Which thickness of a hydrogen-capped film with (110) faces brings the minimum direct gap of Sn (diamond) to its target value

We have been determining, by calculation with LDA in CP2K, which thickness of a hydrogen-capped film with (110) faces gives Sn (diamond) a minimum direct gap of 1.21 eV to within 0.06 eV. Only the settings 4.7, 7.1, 9.5 and 11.8 Å were available for runs, and no values between them have been computed.

The first run, at 4.7 Å, gave 1.83 eV.

Since the first result was too high and had come from a setting at the edge of the range, every remaining candidate lay on a single side of it. The search moved to 7.1 Å, and this run gave 1.22 eV.

Since this is within the tolerance, the search was complete.